For NaI (rock salt), the share of I replaced by Br is sought at which the Debye temperature equals 183.0 K to within 3.0 K. The calculations employ PET-OMAD-S and were run in UPET. Only the settings 0, 25, 50, 75 and 100 % are open to calculation in the present work.

The initial run was made at 25 % and produced 168.8 K. As the value is too low and the direction of the dependence is not yet known, a second run followed at 0 %, with the result 156.7 K. A linear estimate from the last two results places the target at about 54 %. The run was made at 50 %, the closest setting available, and yielded 181.4 K. This value agrees with the target of 183.0 K within the tolerance, and the search ends here.

The table below gives the complete record of runs, arranged in the order in which they were made.

| share replaced (%) | elastic Debye temperature (K) |
|---|---|
| 25 | 168.8 |
| 0 | 156.7 |
| 50 | 181.4 |